The search covers 14 films that contain lanthanum. The goal is an ionisation energy of 6.83 eV, within 0.20 eV. One by one, candidates get a PBE calculation in VASP 6.6.1.

Past calculations have worked out the band gap for each of these crystals. The table below collects them.

| candidate | crystal structure | film | band gap (eV) |
|---|---|---|---|
| LaLuS3(100) | P2_1/m | 20.6 Å | 2.0 |
| LaGaO3(11-20) | R-3c | 11.2 Å | 2.6 |
| La2YSc2InN6(010) | – | 7 Å, La at the surface | 0.4 |
| LaOF(110) | half-Heusler | 6.1 Å | 3.3 |
| LaLuO3(001) | Pnma | 11.6 Å | 3.1 |
| RbKLa2Te4(010) | C2/m | 7.1 Å | 1.2 |
| LiLaTiO4(100) | P4/nmm | 9.4 Å | 2.3 |
| La2WO6(11-20) | R-3 | 12.8 Å | 3.0 |
| LaCl3(10-10) | P6_3/m | 13.2 Å | 3.7 |
| La2S2O(010) | Pnma | 4.1 Å | 2.7 |
| La3LuO6(11-20) | P3m1 | 3.9 Å | 2.7 |
| LaSbSe2O(100) | P4/nmm | 8.1 Å | 0.8 |
| LaCuO2(11-20) | R-3m | 5.8 Å | 1.7 |
| CsLaNF(11-20) | R3m | 5.8 Å | 0.6 |

Among films that contain lanthanum, a larger band gap mostly goes with a higher ionisation energy, according to earlier results. The search uses this to pick the next candidate. LaCuO2(11-20) comes first. It gives 3.31 eV. The result is below the target. We turn to a crystal with a larger band gap: LaCl3(10-10), at 3.7 eV. Its result is 7.69 eV. A straight line through the last two results puts the target at a band gap of about 3.3 eV. Of the crystals left, LaOF(110) comes closest, at 3.3 eV. It gives 4.46 eV. The search has not found the crystal it was after. Its band gap should be between 3.3 eV and 3.7 eV, judging by the results so far and by the rule that steered the search. None of the candidates not yet tried lies there. The nearest result was for LaCl3(10-10), at 7.69 eV.